For V2O5 (single layer), the strain along a shortest lattice vector under uniaxial stress required for a band gap of 3.69 eV within 0.01 eV is located by successive HSE06 runs in the unnamed code. Geometries were taken from a preceding PBE relaxation. Calculations are available only at the following settings: -1.5, 0, +1.5 and +3 %.

The first run, at 0 %, gives 3.66 eV. This is below the target. A second run at -1.5 % establishes the direction and gives 3.69 eV. The target of 3.69 eV is thus reached within tolerance after two runs.